At what share of Se replaced by S does the electronic permittivity of BeSe (zinc blende) come to 5.570, within 0.040? To find out, we ran PBE+D4 calculations in VASP 6.6.1 at several settings. Before these calculations, all structures were relaxed with PBE. The settings open to us are 0, 25, 50, 75 and 100 %, and no runs are possible in between.

The first run, at 25 %, gives 5.837.

Since the value is too high and one point alone gives no direction, we try 0 % next, which yields 6.012.

Since the last step took us further from the target, the next run is at 75 %, on the opposite side, and gives 5.460.

From a straight line through the previous two points, the target should lie at roughly 60 %. Running at the nearest setting, 50 %, gives 5.652.

Between the neighbouring settings 50 % and 75 % the result passes the target of 5.570, yet neither of them lands within the tolerance. The closest we can get is 50 %, which gives 5.652. A linear estimate between the two places the target at about 61 %.